**Reaching a target density for LaCuO2 (R-3m) by adjusting the pressure**

Here is our question. At which pressure does the density of LaCuO2 (R-3m) reach 5.52 g/cm³, within 0.03 g/cm³? We answer it with r2SCAN calculations in GPAW. Keep in mind that only a few settings are available. They are 0, 4, 8 and 16 GPa.

At 0 GPa, the first calculation yields 5.36 g/cm³.

The current value is too low. Here the physics helps, since pressure raises the density. The next setting is therefore 8 GPa. It gives 5.71 g/cm³.

Let us use a straight line through the last two results. It suggests about 3.7 GPa. The closest setting we can run is 4 GPa. The result there is 5.54 g/cm³.

The result is close enough to the target of 5.52 g/cm³. We can stop the search now.